**Which of the crystals that contain silver has the wanted mean nearest-neighbour distance?**

Which of 11 crystals that contain silver has a mean nearest-neighbour distance of 2.6660 Å, within 0.0090 Å? To answer this, we calculate the mean nearest-neighbour distance with PET-OMat-S in UPET, one candidate at a time.

We start from the mean atomic mass, which is known for all candidates. It is listed here:

| candidate | structure | mean atomic mass (u) |
|---|---|---|
| Cd3CoCu3Ag | P4mm | 86.83 |
| AgMo4 | Fmmm | 98.33 |
| AgAu3Sn4 | P2/m | 146.70 |
| GaCuAg5Sn | Amm2 | 98.92 |
| Sr2AgAuSb2 | P-6m2 | 120.60 |
| AlCu2Ag | P2/m | 65.49 |
| AgMo | P4/nmm | 101.91 |
| TaCuAgPt | Pmmm | 136.86 |
| Ni4AgPdSn2 | R3m | 85.81 |
| Ag2O3 | Pn-3m | 52.75 |
| La2CuAgSi2 | P-6m2 | 84.23 |

Earlier results for crystals that contain silver show that those with a higher mean atomic mass mostly have a larger mean nearest-neighbour distance, and this guides the choice of candidates.

For the first candidate, AgMo, the mean nearest-neighbour distance is 2.7038 Å. Too high. AgMo4, with a lower mean atomic mass of 98.33 u, comes next. It yields 2.7072 Å. The result for AgMo4 moved away from the target, against the rule of thumb. So the mean atomic mass is not all that counts. The search continues. Because the last result is too high, the next choice is Cd3CoCu3Ag, a crystal with a lower mean atomic mass (86.83 u). It gives 2.6750 Å. That is close enough to 2.6660 Å, and the search ends with this crystal.